The target was a volume per atom of 9.340 Å³ for Al3BN4 (Pm), with a tolerance of 0.020 Å³, and the setting to find was the pressure. All runs used PBE in VASP 6.6.1. Runs were possible at 0, 2, 4, 6 and 8 GPa and at no other settings.

Starting at 0 GPa, I got 9.438 Å³.

With the result too high, I used the fact that pressure lowers the volume per atom to pick the side of the next step. 2 GPa gave 9.352 Å³. That matched the target of 9.340 Å³ within the tolerance, so I stopped.